**Finding the biaxial strain in the (11-20) plane that gives AlGa3In4N8 (P3m1) the wanted density**

To find out at which biaxial strain in the (11-20) plane the density of AlGa3In4N8 (P3m1) equals 6.420 g/cm³ within 0.005 g/cm³, a series of PBEsol runs was made in VASP 6.6.1. Keep in mind that results exist only at -1.5, -1, -0.5 and 0 %.

At -1 %, the first result is 6.384 g/cm³. So far the result is too low. We know that stretching a crystal usually lowers its density, so the search moves to -1.5 %. That run gives 6.420 g/cm³. It is within the tolerance, so the search is done after two runs.